## Finding a crystal with a given density among crystals of space group I4/mmm

Which of 12 crystals of space group I4/mmm has a density of 6.712 g/cm³, within 0.500 g/cm³? The density is calculated for one candidate at a time, with PBEsol in VASP 6.6.1. The mean atomic mass of each candidate is already known:

| candidate | mean atomic mass (u) |
|---|---|
| W4N3 | 111 |
| Li3Cl2F | 18 |
| Mg2ZnN2 | 28 |
| Sc4InN5 | 36 |
| AuSn2 | 145 |
| Sr2TiO4 | 41 |
| Rb2CdCl4 | 61 |
| Hf2N2O | 80 |
| Zr2Cd | 98 |
| Pt4BC | 134 |
| AlCd2 | 84 |
| Mn2NiPd | 69 |

The rule for crystals of space group I4/mmm is simple. A higher mean atomic mass mostly comes with a higher density. So mean atomic mass guides the search.

We begin with Li3Cl2F and get 2.161 g/cm³. This is too low, so we need a higher mean atomic mass. Rb2CdCl4 has 61 u. Its result is 3.269 g/cm³. That is too low. So a crystal with a higher mean atomic mass is next: Zr2Cd, with 98 u. It gives 7.640 g/cm³. A linear estimate from the last two results gives a mean atomic mass of about 90 u. The closest remaining candidate is AlCd2 (84 u). Its result is 6.836 g/cm³. This crystal fits. The search stops here.